The task is to find, among 12 crystals that contain magnesium, one with a formation energy of -0.8535 eV/atom, to within 0.0600 eV/atom. Each candidate needs its own PBEsol calculation in GPAW 26.7.0. The table below lists the mean nearest-neighbour distance of each candidate, taken from earlier calculations.

| candidate | structure | mean nearest-neighbour distance (Å) |
|---|---|---|
| MgHgS2 | P-4m2 | 2.4735 |
| MgZn3Te4 | Cm | 2.6437 |
| MgZnMo2O8 | P2 | 1.8501 |
| MgTi4InC2 | P-6m2 | 2.3374 |
| MgZnHg2Se4 | Pmm2 | 2.5609 |
| MgAl2 | cubic Laves | 2.8541 |
| MgZnAgGe | F-43m | 2.8230 |
| CaMg2 | I4/mmm | 3.1883 |
| MgZnTe2O8 | P2 | 1.9190 |
| Mg3TeSe2 | P6_3mc | 2.6035 |
| MgTiAs2S6 | R3 | 2.3803 |
| CaMg2Sb2 | P-3m1 | 2.9138 |

Past results for crystals that contain magnesium guide the search. In these crystals a larger mean nearest-neighbour distance mostly means a higher formation energy. The first candidate is CaMg2, and its formation energy comes out as -0.0597 eV/atom. The result lies above the target. You move to a smaller mean nearest-neighbour distance and pick MgZn3Te4 (2.6437 Å), which yields -0.4863 eV/atom. The value is too high. Next is MgHgS2, whose mean nearest-neighbour distance of 2.4735 Å is smaller, and the result is -0.8182 eV/atom. That matches the target of -0.8535 eV/atom, and the search ends after three runs.